Question: at which biaxial strain in the (001) plane does the mean nearest-neighbour distance of MnCoNiPd (Pmm2) reach 2.447 Å, within 0.001 Å? Calculations with PBEsol in VASP 6.6.1 are used to find out. Runs can be done only at 0, +1.5, +3 and +4.5 %.

Beginning with 0 %, the value comes out at 2.460 Å. With the first run at the end of the range and the result too high, the search can only go one way. +1.5 % comes next and gives 2.456 Å. A straight line through the last two runs reaches the target at about +4.9 %. The nearest available setting is +4.5 %, which gives 2.439 Å. Straight-line estimate: +3.1 %. The run at +3 %, nearest to it, yields 2.447 Å. Target reached, and the search ends after four runs.